Which of 14 films that contain oxygen has a band gap of 3.129 eV, within 0.200 eV? The band gap is calculated with PBE in CP2K, one candidate at a time.

Before the search, the mean nearest-neighbour distance of each candidate is known from previous calculations, as listed below.

```
candidate         crystal structure                     film  mean nearest-neighbour distance (Å)
HfO2(001)                      Pbca                    5.0 Å                                1.998
Nb3W3Se2O10(010)                  –  11 Å, Se at the surface                                2.051
Ge6As2N4O3(110)                   –   9 Å, As at the surface                                1.882
TiO2(100)                  P4_2/mnm                    9.3 Å                                1.851
HfTiO4(100)                      C2                    9.7 Å                                1.888
Mg2Cd3O5(110)                     –   8 Å, Mg at the surface                                2.196
LaCuO2(11-20)                  R-3m                    3.9 Å                                1.923
ZrSiO4(001)                  I4_1/a                    8.0 Å                                1.746
CdGeSnO4(010)                     –  10 Å, Ge at the surface                                2.109
In2O3(0001)                    R-3c                   14.6 Å                                2.130
CdO(001)                          –   7 Å, Cd at the surface                                2.351
GeO2(001)                  I4_1/amd                    9.1 Å                                1.915
CaWO4(001)                   I4_1/a                   11.5 Å                                1.897
TaBiO4(110)                I4_1/amd                    5.3 Å                                1.917
```

Among films that contain oxygen, a larger mean nearest-neighbour distance mostly goes with a smaller band gap, as earlier results show. The search uses this to pick candidates.

1. Starting with CdGeSnO4(010), the band gap comes out as 1.462 eV.
2. The result is too low. With a smaller mean nearest-neighbour distance of 1.917 Å, TaBiO4(110) is next and gives 3.064 eV.

This is the crystal sought. It was found after two runs.